For Ni3PtGe4 (Pmc2_1), the strain along [100] under uniaxial stress is adjusted until the calculated volume per atom lies within 0.004 Å³ of 14.410 Å³. All runs use SevenNet-0 in SevenNet. Only the settings 0, +1.5, +3 and +4.5 % can be computed.

The search begins at 0 %, where the value obtained is 14.384 Å³.

Present result: too low. Relevant relation: stretching a crystal usually gives it more volume. Next setting: +1.5 %. Result at +1.5 %: 14.412 Å³. The tolerance is met, and no further runs are needed. The search took two runs.